The aim is to find the biaxial strain in the (001) plane at which GaCuSe2 (I-42d) attains a density of 5.560 g/cm³ (tolerance 0.007 g/cm³). Calculations with PET-OMAD-S in UPET 0.3.1 are used to answer this. The admissible settings are limited to -1.6, -0.8, 0, +0.8 and +1.6 %.

The first run, at 0 %, gives 5.627 g/cm³.

At this stage the result is too high. It is known that stretching a crystal usually lowers its density. The search therefore moves to +1.6 %, where the value is 5.561 g/cm³.

The value is sufficiently close to the target of 5.560 g/cm³, and the search is complete after two runs.